# Finding a target effective hole mass among crystals that contain gallium

The aim was to find which of 12 crystals that contain gallium had an effective hole mass of 0.75 mₑ, within 0.02 mₑ. The effective hole mass was calculated for one candidate at a time with MVS in VASP. The crystal structures had been relaxed with r2SCAN before these calculations. Values of the band gap were available from earlier calculations for all candidates. They are collected in the table below.

```
candidate,band gap (eV)
GaAuS2 (I-42d),1.117
LiGaS2 (I-42d),4.193
Ga2CuAsS2 (I-4m2),0.920
Al2Ga2SbP3 (Amm2),1.022
GaCu2BS4 (I-42m),1.434
NaGaS2 (I-42d),3.955
GaTlCu2S4 (I-42m),0.304
Be2GaCuS4 (I-42m),2.768
Al2Ga2SbAs3 (Amm2),1.308
GaAg2BiS4 (I-42m),1.055
ScGaCu2S4 (I-42m),1.468
AlGaAg2S4 (I-42m),2.068
```

In earlier results for crystals that contain gallium, those with a larger band gap mostly also had a larger effective hole mass, and this trend guided the search.

The search started from GaTlCu2S4, which gave 0.30 mₑ. Since the value was too low, AlGaAg2S4 was calculated next, as its band gap of 2.068 eV was larger. The result was 0.64 mₑ. A linear estimate from the last two results placed the target near a band gap of 2.639 eV. The closest remaining candidate was Be2GaCuS4, at 2.768 eV, which gave 0.74 mₑ. This crystal met the target of 0.75 mₑ and was therefore the one sought.